For PbTe (rock salt), the pressure is sought that brings the minimum direct gap to 0.793 eV, within 0.004 eV, using PW91 calculations in VASP 6.6.1. No setting other than 0, 0.5, 1 and 2 GPa can be run.

The search starts at 2 GPa, which gives 0.718 eV. Since the first run sat at the edge of the available settings and fell short of the target, the search can move in one direction only. 1 GPa comes next and yields 0.762 eV.

By a linear estimate the target lies at about 0.30 GPa. The run at 0.5 GPa, the nearest setting, gives 0.785 eV. Still short of the target after a step in the right direction. Going on to 0 GPa gives 0.807 eV. No setting meets the tolerance. The results for 0 GPa and 0.5 GPa bracket the target of 0.793 eV, but neither lies within tolerance. The closest is 0.5 GPa, at 0.785 eV. A straight line between the two results reaches 0.793 eV at about 0.32 GPa.